At which biaxial strain in the (001) plane does the effective hole mass of CrCl2 (Pnn2) reach 4.4 mₑ, within 0.1 mₑ? We answer this with PBEsol calculations in Quantum ESPRESSO. You can only run the calculation at the following settings: -2.4, -1.6, -0.8 and 0 %.

Starting at -0.8 %, we obtain 5.5 mₑ. Too high so far. Since one run says nothing about the direction, we add a run at -1.6 %. It gives 4.9 mₑ.

From a straight line through the last two points, the target should lie near -2.27 %. The closest setting we can use is -2.4 %, and there the result is 4.4 mₑ. That meets the target of 4.4 mₑ within the tolerance, and the search ends.

The table below lists all the runs described above, in the order in which they were made.

```
strain (%)  hole mass (mₑ)
-0.8                   5.5
-1.6                   4.9
-2.4                   4.4
```